At which biaxial strain in the (10-10) plane does the mean nearest-neighbour distance of ZnCd3SeS3 (R3m) reach 2.399 Å, within 0.001 Å? This is answered with PBEsol+D3 calculations in SIESTA. The accessible settings are limited to 0, +0.8, +1.6 and +2.4 %, and no intermediate values can be run.

At 0 %, the first run gives 2.393 Å. Because stretching a crystal usually moves its atoms apart, a value that is too low indicates which side to search next. The choice is +0.8 %, giving 2.397 Å. Since the last step was too small, the next run goes further, to +1.6 %, and gives 2.403 Å. None of the available settings gives a result within the tolerance. The target of 2.399 Å falls between the results of the neighbouring settings +0.8 % and +1.6 %. +0.8 % is the closer of the two, with 2.397 Å, and a straight line between both results meets the target at about +1.07 %.